**Candidates for a target volume per atom among crystals that contain aluminium**

Objective: identify which of 13 crystals that contain aluminium has a volume per atom of 22.346 Å³, within 0.600 Å³. The volume per atom is calculated with r2SCAN in the unnamed code, one candidate at a time. The mean atomic mass of each candidate is already known and is listed below.

| candidate | mean atomic mass (u) |
|---|---|
| Al2GaInCu4O8 (C2/m) | 38.8 |
| Y2Al3In3N8 (Cmm2) | 44.7 |
| Ta2Al5Pt (P4/mmm) | 86.5 |
| Al2NiRh (C2/m) | 53.9 |
| Al2Te5 (I4/m) | 98.9 |
| AlGaTeS2 (Cc) | 57.7 |
| NbAlO4 (Pnc2) | 30.6 |
| Nb2Al3Ni (P6_3/mmc) | 54.2 |
| TiAl2Ag (I-4m2) | 52.4 |
| AlGaInBP4 (Pm) | 43.3 |
| ZnAl2SiAs4 (I-42m) | 55.9 |
| GaAlN2 (Pmc2_1) | 31.2 |
| La2AlBiO6 (Fm-3m) | 61.0 |

Earlier results for crystals that contain aluminium show that a higher mean atomic mass mostly goes with a larger volume per atom. This guides the choice among crystals that contain aluminium.

TiAl2Ag is calculated first. Its volume per atom is 16.212 Å³. Since the value falls short of the target, AlGaTeS2 is chosen next for its higher mean atomic mass of 57.7 u. Result: 25.915 Å³. From a straight line through the two latest results, the target corresponds to a mean atomic mass of about 55.8 u. The next candidate is ZnAl2SiAs4, at 55.9 u, with a result of 22.183 Å³. This crystal is the one sought. The search is complete.